Tuning SiGe2Sn (P3m1) to a target volume per atom by way of the strain along [1-100] under uniaxial stress

This search looks for the strain along [1-100] under uniaxial stress that brings the volume per atom of SiGe2Sn (P3m1) to 25.845 Å³, within 0.020 Å³, using GFN1-xTB in tblite 0.8.0. Runs are possible only at 0, +1.2, +2.4 and +3.6 %.

Starting at 0 %: 25.525 Å³. Next run: +2.4 %, chosen because the value is too low and stretching a crystal usually gives it more volume. It gives 25.732 Å³. Following a straight line through the last two runs, about +3.7 % should hit the target. At +3.6 %, the nearest setting available, the result is 25.839 Å³. This is within the tolerance, so the search ends.